We ask at which biaxial strain in the (001) plane the density of Mg10GaTl (C2) reaches 3.22 g/cm³, within 0.01 g/cm³. We answer this with SevenNet-l3i5 calculations in SevenNet. Calculations are available only at -4.5, -3, -1.5 and 0 %.

The initial setting is 0 %. It yields 3.19 g/cm³. The result to date is too low. The next step follows from the fact that stretching a crystal usually lowers its density. Setting -3 % gives 3.24 g/cm³. A straight line through the last two runs reaches the target near -1.8 %. The nearest available setting is -1.5 %. It gives 3.22 g/cm³. With this result inside the tolerance, the search stops.